The goal here is to find the strain along [001] under uniaxial stress at which GaP (zinc blende) has a lattice thermal conductivity at 300 K of 88.56 W/(m K), within 0.50 W/(m K). We answer this with PET-MAD-S 1.6, using UPET. The runs can only be made at the following settings: 0, +1.2, +2.4 and +3.6 %.

The search begins with a run at 0 %, which gives 94.51 W/(m K). The first run was made at an extreme setting, and the result was above the target. This leaves settings on one side only. We therefore try +1.2 % next and obtain 91.99 W/(m K). The last two runs define a straight line, which crosses the target at about +2.8 %. At +2.4 %, the nearest available setting, the result is 88.36 W/(m K). This meets the tolerance, and the search finishes.

Here is an overview of all the runs, given in the same order as they were made.

```
strain (%)  lattice thermal conductivity at 300 K (W/(m K))
0                                                     94.51
1.2                                                   91.99
2.4                                                   88.36
```